Calculations with r2SCAN in VASP are made for one candidate after another, to find which of 15 crystals of space group Cmme has a formation energy of −1.4832 eV/atom within 0.0700 eV/atom. From earlier calculations, the candidates have the following values of mean nearest-neighbour distance.

| candidate | mean nearest-neighbour distance (Å) |
|---|---|
| HfMoSi4 | 2.6081 |
| HgSnSe | 2.8293 |
| TiAuPd | 2.6783 |
| NbAl | 2.7331 |
| Al2CuIr | 2.5426 |
| TaWSi4 | 2.6329 |
| YSc2AlN4 | 2.2008 |
| TaW | 2.7408 |
| ScGeBiTe4 | 2.9632 |
| WMoSi4 | 2.5853 |
| MgCuO2 | 2.0136 |
| TiMo | 2.6714 |
| VMoGe4 | 2.6536 |
| Mg3AsP | 2.6055 |
| Hf4CN2 | 2.2345 |

Previous calculations on crystals of space group Cmme show a tendency for the formation energy to be higher when the mean nearest-neighbour distance is larger, and this informs the selection.

Starting with HfMoSi4, the result is −0.3341 eV/atom.

The value lies above the target. The next candidate has a smaller mean nearest-neighbour distance: YSc2AlN4, at 2.2008 Å, which gives −1.7630 eV/atom.

Drawing a straight line through the two latest results gives a mean nearest-neighbour distance of about 2.2806 Å. Hf4CN2, with 2.2345 Å, is closest among those left and yields −1.4724 eV/atom.

The crystal therefore meets the requirement, and the search stops after three runs.